To find which of 10 crystals that contain zinc came to a volume per atom of 11.20 Å³, within 0.80 Å³, candidates were calculated singly in VASP 6.6.1 with PBEsol.

The mean atomic mass was already known for each candidate and is listed below.

```
candidate,structure,mean atomic mass (u)
La2Zn2CoNi7,P-6m2,73.20
Mn3Zn4Cr,P4/mmm,59.79
Zn4AgPd3,R-3m,86.08
ZnAg,P4/mmm,86.62
VZn3,Cu3Au type,61.77
MgZnCd2Te4,Cm,103.11
ZnCd2HgTe4,P-4m2,125.15
Mg3Zn3Ga4N8,C2,36.67
BaZn,R-3m,101.36
Ba2ZnCuO4,P4/mmm,58.45
```

Among crystals that contain zinc, a higher mean atomic mass had mostly gone with a larger volume per atom in earlier results. The choice was guided by this.

First, Zn4AgPd3 was taken, giving a volume per atom of 14.41 Å³. Since the value exceeded the target, the next candidate was La2Zn2CoNi7, with a lower mean atomic mass of 73.20 u. Its result was 14.25 Å³. A candidate with a lower mean atomic mass was needed because the result was too high. VZn3, with 61.77 u, gave 13.35 Å³. The result was too high, so a crystal with a lower mean atomic mass was taken next: Ba2ZnCuO4, whose mean atomic mass is 58.45 u. It gave 17.06 Å³. The result for Ba2ZnCuO4 moved away from the target, against the rule of thumb, so the mean atomic mass was not all that counted. To bring the value down, Mg3Zn3Ga4N8 was calculated next, its mean atomic mass being 36.67 u and thus lower. The result was 11.72 Å³. As this crystal met the target of 11.20 Å³, it was taken as the result of the search.